# Searching crystals that contain magnesium for a target band gap

The aim is to find, among 13 crystals that contain magnesium, one whose band gap is 1.2 eV within 0.1 eV. Candidates are done one at a time, with PBEsol+D3(BJ) in GPAW 26.7.0.

The table below gives the formation energy of each candidate, taken from earlier calculations.

```json
[
  {"candidate": "MgCdSe2 (P-6m2)", "formation energy (eV/atom)": -0.773},
  {"candidate": "Mg2PBr (R3m)", "formation energy (eV/atom)": -0.773},
  {"candidate": "MgHgS2 (P-4m2)", "formation energy (eV/atom)": -0.879},
  {"candidate": "MgCd3TeSe3 (P3m1)", "formation energy (eV/atom)": -0.549},
  {"candidate": "Mg3P2 (P-3m1)", "formation energy (eV/atom)": -0.665},
  {"candidate": "MgHgS2 (R3m)", "formation energy (eV/atom)": -0.876},
  {"candidate": "MgZnF4 (Cmmm)", "formation energy (eV/atom)": -2.903},
  {"candidate": "Mg2PCl (R3m)", "formation energy (eV/atom)": -0.830},
  {"candidate": "Mg2PI (R3m)", "formation energy (eV/atom)": -0.689},
  {"candidate": "MgSnO2 (I4mm)", "formation energy (eV/atom)": -1.917},
  {"candidate": "MgAu2 (I4/mmm)", "formation energy (eV/atom)": -0.488},
  {"candidate": "BaMg2Sb2 (P-3m1)", "formation energy (eV/atom)": -0.774},
  {"candidate": "MgCdSe2 (P3m1)", "formation energy (eV/atom)": -0.825}
]
```

The candidates are crystals that contain magnesium. In earlier results for such crystals, a higher formation energy mostly went with a smaller band gap. This rule guides the search.

The first candidate is MgCdSe2 (P-6m2). Its band gap comes out at 0.2 eV. That is too low. The next candidate has a lower formation energy. It is MgHgS2 (P-4m2), at −0.879 eV/atom, and it gives 1.2 eV. This crystal matches the target. The search ends after two runs.